Goal: a work function of 4.24 eV, within 0.04 eV, among 10 films that contain aluminium. Method: PBE in VASP, applied to one candidate after another.

The mean nearest-neighbour distance of every candidate is known from earlier calculations. Here they are.

```
candidate          crystal structure                     film  mean nearest-neighbour distance (Å)
MgAl2InCu2(110)                    –   9 Å, Mg at the surface                                 2.54
Al2CuAg2(001)                   Immm                   13.6 Å                                 2.67
HfTaAlC3(001)                      –  10 Å, Al at the surface                                 2.17
AlAs(001)                  rock salt                    8.0 Å                                 2.59
Al2Ga3Sb2As3(100)              I-4m2                    6.3 Å                                 2.53
TiAl3Ni2(10-10)                P-3m1                    7.2 Å                                 2.46
LaAl2Pb2(10-11)                P-3m1                    3.6 Å                                 2.96
Sr2AlAg3(110)                      –   8 Å, Al at the surface                                 2.85
Al3Ag(111)                Cu3Au type                    9.4 Å                                 2.86
SrZnAlSi2(11-20)                P3m1                    8.3 Å                                 2.61
```

Earlier results on films that contain aluminium help here. Where the mean nearest-neighbour distance is larger, the work function is mostly smaller. The next candidate is chosen on this basis. First candidate: HfTaAlC3(001), with a work function of 5.11 eV. We are above the target. We pick a crystal with a larger mean nearest-neighbour distance. That is Al2Ga3Sb2As3(100), with 2.53 Å, and it gives 4.82 eV. Too high. The next choice is Sr2AlAg3(110), whose mean nearest-neighbour distance is larger, at 2.85 Å. Its result is 3.25 eV. Drawing a straight line through the last two results gives about 2.65 Å for the mean nearest-neighbour distance. Of those left, Al2CuAg2(001) (2.67 Å) is nearest: 4.22 eV. The target was 4.24 eV. This crystal meets it, so the search stops here.